The question is which biaxial strain in the (001) plane gives YSc2Al3N6 (C2/m) a volume per atom of 10.29 Å³, to within 0.03 Å³. I answered it with PBEsol calculations in Quantum ESPRESSO 7.5. Runs are only available at -2, -1, 0, +1 and +2 %.

At 0 % the result is 10.45 Å³. So far the result is too high. Because stretching a crystal usually gives it more volume, the setting moves to -1 %, which gives 10.28 Å³. This is within the tolerance, and the search is done. An interpolation between the runs puts exactly 10.29 Å³ at about -0.94 %.